We have 11 crystals of space group Pm that contain germanium and want one whose mean nearest-neighbour distance is 2.467 Å, give or take 0.030 Å. The mean nearest-neighbour distance is calculated with PBEsol in the unnamed plane-wave code, one candidate at a time. Each candidate's mean atomic mass is known in advance, and the list is below.

| candidate | mean atomic mass (u) |
|---|---|
| Zr2Si3GeN8 | 32.2 |
| PdRu3Si3Ge | 70.8 |
| Si7GeC8 | 22.8 |
| Pt3RuSiGe3 | 116.5 |
| Ni2Pd2SiGe3 | 72.0 |
| HfTi2GeO8 | 39.6 |
| Ni2PdPtGe4 | 88.7 |
| PdPtGe | 124.7 |
| Pd3PtSi2Ge2 | 89.5 |
| Ti3WSi2Ge2 | 66.1 |
| TiVSiGe | 49.9 |

For crystals of space group Pm that contain germanium, past results suggest that a larger mean nearest-neighbour distance usually comes with a higher mean atomic mass. We pick candidates with that in mind.

The search opens with Ni2Pd2SiGe3. Its mean nearest-neighbour distance is 2.383 Å. The value is too low, so we went for Ni2PdPtGe4, which has a higher mean atomic mass of 88.7 u. It gives 2.387 Å. The result is below the target, so the next pick has a higher mean atomic mass. That is Pd3PtSi2Ge2, with 89.5 u, and it gives 2.461 Å. With that, we have found the crystal we wanted, and no further candidates need checking.